**Search among crystals that contain silicon for a prescribed effective electron mass**

Target: an effective electron mass of 0.328 mₑ within 0.020 mₑ, among 10 crystals that contain silicon. Each candidate was calculated individually with r2SCAN+D3(BJ) using GPAW.

For each candidate, the band gap is available from earlier calculations and is given in the following table.

\begin{tabular}{lrr}
\hline
candidate & structure & band gap (eV) \\
\hline
SiS2 & P4\_2/nmc & 1.932 \\
GeSiC2 & P-6m2 & 1.794 \\
SrGaSiH & P3m1 & 0.688 \\
K2ZnSiH8 & P3m1 & 2.693 \\
SiP2 & Pbam & 1.328 \\
CuSiH12N2O6 & P-1 & 1.560 \\
K2SiF6 & Fm-3m & 8.769 \\
SiBr4 & P2\_1/c & 4.658 \\
SiGe3S8 & I-42m & 1.465 \\
Si3GeS8 & I-42m & 1.598 \\
\hline
\end{tabular}

For crystals that contain silicon, earlier results indicate that the effective electron mass tends to be larger when the band gap is larger. This was used to select the next candidate.

The calculation for Si3GeS8, taken first, yields 0.586 mₑ. The result is too high. The next candidate, SrGaSiH, has a smaller band gap (0.688 eV) and gives 0.285 mₑ. A straight line through the last two points reaches the target at a band gap of about 0.818 eV. Among the candidates not yet calculated, SiP2 (1.328 eV) is closest and yields 0.315 mₑ. The result matches the target of 0.328 mₑ within the tolerance, so this is the crystal sought.